This record follows a search through 10 crystals that contain zirconium for an effective hole mass of 0.780 mₑ, within 0.060 mₑ. Each candidate is calculated in turn with GFN1-xTB, using tblite.

For each candidate, the band gap from earlier calculations is as follows.

| candidate | band gap (eV) |
|---|---|
| Zr3HfS8 (P1) | 0.804 |
| ZrSi4GeN8 (R3m) | 1.581 |
| ZrSi8SnC10 (R3m) | 0.529 |
| ZrSi4GeN8 (P1) | 2.033 |
| Zr2Se3S (P2_1) | 0.585 |
| ZrSi4GeN8 (C2/m) | 0.875 |
| ZrSi5N8 (R-3m) | 1.290 |
| Zr3HfSe7S (C2) | 0.541 |
| Zr3HfSe2S6 (C2) | 0.738 |
| ZrSi5N8 (Pm) | 1.580 |

The choice is guided by what earlier results show for crystals that contain zirconium: where the band gap is larger, the effective hole mass is mostly larger as well. We start with ZrSi4GeN8 (C2/m). Its effective hole mass is 1.024 mₑ. The result lies above the target, so the search moves to a smaller band gap. Zr3HfSe2S6, at 0.738 eV, gives 0.472 mₑ. Drawing a straight line through the last two results, we expect the target near a band gap of 0.814 eV. Zr3HfS8, with 0.804 eV, is the nearest remaining candidate and gives 0.708 mₑ. No candidate was found. Going by the results collected and the rule used to choose candidates, a crystal that meets the target would have a band gap between 0.804 eV and 0.875 eV. None of the candidates still untried falls there. The best result, 0.708 mₑ, belongs to Zr3HfS8.